For Na2TeO3 (Pma2), which strain along [100] under uniaxial stress brings the volume per atom to 15.577 Å³, within 0.009 Å³? We calculate it with PET-OMAD-S, using UPET. The available runs are at -0.75, 0, +0.75 and +1.5 % only.

Starting from 0 %, we obtain 15.639 Å³. The value so far is too high. Since stretching a crystal usually gives it more volume, the next setting to try is -0.75 %, and it gives 15.581 Å³. That is inside the tolerance. No further runs are needed.